Finding a target minimum direct gap among crystals that contain antimony

The target is a minimum direct gap of 1.85 eV, with a tolerance of 0.20 eV. The candidates are 15 crystals that contain antimony. The minimum direct gap comes from PBE0 calculations in VASP, one crystal at a time. All calculations start from structures that had been relaxed with PBE.

Known values of mean atomic mass for the candidates:

```
candidate    structure  mean atomic mass (u)
TaPb2SbS6         C2/m                 90.95
Al5BiSb4           R3m                 83.09
Ba2LaSbO6        Fm-3m                 63.13
AlGa4Sb5          Imm2                 91.47
Al6SbAsP4           Cm                 40.21
Al3In2Sb4As       Imm2                 87.25
Cu2BiSbS4       P2_1/m                 73.26
CsSbF6             R-3                 46.08
GaInSb2            R3m                107.02
AlGaSbP             Pm                 62.36
In6SbAs2P3        P3m1                 87.79
Al2Ga3Sb5        I-4m2                 87.19
In2SbP           P-4m2                 95.59
TaSbO5            I4mm                 54.67
Al3Ga2Sb4As       Imm2                 78.24
```

For crystals that contain antimony, the minimum direct gap mostly falls as the mean atomic mass rises. Earlier results show this. The choice of the next candidate follows it.

First candidate: In6SbAs2P3, with a minimum direct gap of 0.63 eV. Too low. Al3Ga2Sb4As is chosen next for its lower mean atomic mass of 78.24 u. The result is 1.72 eV. This crystal is the one sought. The search ends.